One at a time, 10 crystals that contain aluminium are calculated with LDA in VASP 6.6.1 until one reaches a band gap of 2.277 eV, within 0.100 eV. The geometries used here were relaxed with rVV10 in an earlier step.

The mean atomic mass is already known for every candidate:

\begin{tabular}{lrr}
\hline
candidate & structure & mean atomic mass (u) \\
\hline
AlB2N3 & R32 & 15.10 \\
AlB2N3 & P3m1 & 15.10 \\
AlB2N3 & C2/m & 15.10 \\
AlB2P3 & P3m1 & 23.59 \\
AlB2Sb3 & P3m1 & 68.98 \\
Al2Ge2Te5 & P-3m1 & 93.02 \\
Al5BAsN5 & P3m1 & 24.22 \\
AlBN2 & C2/m & 16.45 \\
AlB3N4 & Amm2 & 14.43 \\
AlGaBN3 & P-3m1 & 24.92 \\
\hline
\end{tabular}

For crystals that contain aluminium, earlier results show mean atomic mass and band gap mostly moving in opposite directions. A higher mean atomic mass therefore points to a smaller band gap.

The first candidate is AlB2N3 (P3m1), with a band gap of 0.000 eV. This is too low, so the next candidate has a lower mean atomic mass: AlB3N4, at 14.43 u. It gives 2.318 eV. With this result, the crystal sought is found after two runs.